Finding the right biaxial strain in the (111) plane for a target volume per atom in Si (diamond)

My question here is simple: what biaxial strain in the (111) plane brings the volume per atom of Si (diamond) to 19.5 Å³, give or take 0.1 Å³? To find out, I ran r2SCAN calculations in VASP. The settings available to me were limited to -2, -1, 0, +1 and +2 %.

The first calculation, at 0 %, comes out at 20.1 Å³. So far the value was too high. It is well established that stretching a crystal usually gives it more volume, so the next setting to try was -2 %, and it gave 19.5 Å³. Since this is within the tolerance, there was no need for another run.